**Locating a given formation energy among crystals that contain tantalum**

To identify which of 12 crystals that contain tantalum had a formation energy of -2.560 eV/atom within 0.100 eV/atom, the candidates were calculated individually with PBEsol in CP2K. The table below gives the known mean atomic mass of each candidate.

| candidate | structure | mean atomic mass (u) |
|---|---|---|
| TiTaW2 | P4mm | 149 |
| TaFeSb | half-Heusler | 120 |
| ZrTaSi2 | Pmn2_1 | 82 |
| TaMo2 | I4/mmm | 124 |
| TaPt4Ge | P-6m2 | 172 |
| TiTaN2 | R-3m | 64 |
| Li2TaNbO6 | C2 | 38 |
| Na3TaNb2O9 | Amm2 | 39 |
| Hf3Ta3Al6C10 | P-3m1 | 62 |
| Ta2VN3 | P3 | 76 |
| Ta3VWC5 | Imm2 | 84 |
| Ta3CN2 | P-6m2 | 97 |

The choice of candidates was guided by earlier results for crystals that contain tantalum, in which the formation energy was mostly higher where the mean atomic mass was higher.

For Li2TaNbO6, the first candidate, the calculated formation energy was -2.680 eV/atom. To raise the result, a candidate with a higher mean atomic mass was selected, namely Na3TaNb2O9 (39 u). It gave -2.626 eV/atom. This crystal matched the target of -2.560 eV/atom, and the search ended after two runs.